We set out to find which of 12 films with (010) faces has an electron affinity of 3.25 eV, within 0.06 eV, calculating the electron affinity with HSE06@PBE in GPAW for one candidate at a time. Structural relaxation had already been carried out with PBEsol before these values were calculated.

For each of the candidates, the band gap is available from previous calculations, as shown below.

```
candidate       crystal structure    film  band gap (eV)
TaNbO5(010)                P2_1/m   7.7 Å          4.343
AlGaInAs3(010)               Imm2   6.2 Å          0.773
ZnCl2(010)                 Pna2_1   7.8 Å          5.278
AlGa5P6(010)                   Cm  11.5 Å          1.763
CdPbO2(010)                P2_1/m   6.0 Å          3.064
AlGaSe3(010)                   Cm   3.8 Å          1.811
CaCdS2O8(010)                Amm2   6.9 Å          5.768
Pb3TeSe2(010)              P2_1/m   4.4 Å          1.871
HfGeO4(010)                P2_1/m   3.9 Å          6.304
GaAlP2(010)                Pmc2_1  20.0 Å          2.365
Ga2InP3(010)                 Imm2  11.8 Å          1.525
Rb4PdPtC4(010)               C2/m   8.0 Å          1.617
```

Since earlier work on films with (010) faces found that a larger band gap usually accompanies a smaller electron affinity, the candidates were chosen with this in mind.

1. We began with CdPbO2(010) and obtained an electron affinity of 2.79 eV.
2. This is too low, so we turned next to a crystal with a smaller band gap, namely Pb3TeSe2(010), whose band gap is 1.871 eV. It gave 3.24 eV.

This is the crystal that was sought, so the search ended here after two runs.